Search among crystals that contain gold for a target bulk modulus

The bulk modulus was to come to 142.27 GPa, within 4.00 GPa, for one of 10 crystals that contain gold. The candidates were calculated singly with PBE in GPAW. Values of the formation energy from earlier calculations are given below for all candidates.

| candidate | formation energy (eV/atom) |
|---|---|
| InAu (rock salt) | -0.189 |
| AlGaAu (half-Heusler) | -0.335 |
| ZrCu2Au (Heusler) | -0.288 |
| CuAuSn2 (P-3m1) | -0.124 |
| Cu3Au (Cu3Au type) | -0.039 |
| Ba2AgAuBi2 (P-6m2) | -0.749 |
| Sr2AgAuBi2 (P-6m2) | -0.687 |
| NaCdAu2Ge2 (Imm2) | -0.179 |
| BaAuBi (P6_3/mmc) | -0.820 |
| Au2Pb (cubic Laves) | -0.083 |

Earlier results for crystals that contain gold showed that those with a higher formation energy mostly had a higher bulk modulus. This guided the choice of candidates. First, BaAuBi was calculated: 38.99 GPa. The value was below the target. A higher formation energy was needed, and Cu3Au, at -0.039 eV/atom, gave 140.01 GPa. That result was within the tolerance, and the search among the crystals ended with this one.